**Search among crystals of space group Cm for a target formation energy**

Target: formation energy of -0.36 eV/atom (tolerance 0.03 eV/atom). Candidates: 8 crystals of space group Cm. Method: PBEsol, Quantum ESPRESSO, one candidate per run. The volume per atom of each candidate is known from earlier calculations:

\begin{tabular}{lr}
\hline
candidate & volume per atom (Å³) \\
\hline
In6AsP5 & 25.78 \\
GaPN2O & 11.84 \\
Ga3In2As3P2 & 23.63 \\
ZnAlRe2Mo2 & 14.54 \\
Al4InSb2As3 & 26.29 \\
YSc4AlN6 & 11.33 \\
ScAl2B5N8 & 7.86 \\
Cd4HgS5 & 24.95 \\
\hline
\end{tabular}

Among crystals of space group Cm, a larger volume per atom has mostly gone with a higher formation energy in earlier results, and the search uses this.

For ScAl2B5N8, the first candidate, the calculation gives -1.00 eV/atom. The result falls short of the target. The next choice, ZnAlRe2Mo2, has a larger volume per atom of 14.54 Å³ and gives -0.04 eV/atom. Fitting a straight line to the last two points gives a volume per atom of about 12.31 Å³. GaPN2O, at 11.84 Å³, is the nearest match left. It yields -0.94 eV/atom. Status: no match. Expected volume per atom range, from the results so far and the search rule: 11.84 Å³ to 14.54 Å³. Untried candidates in that range: none. Closest result: ZnAlRe2Mo2, with -0.04 eV/atom.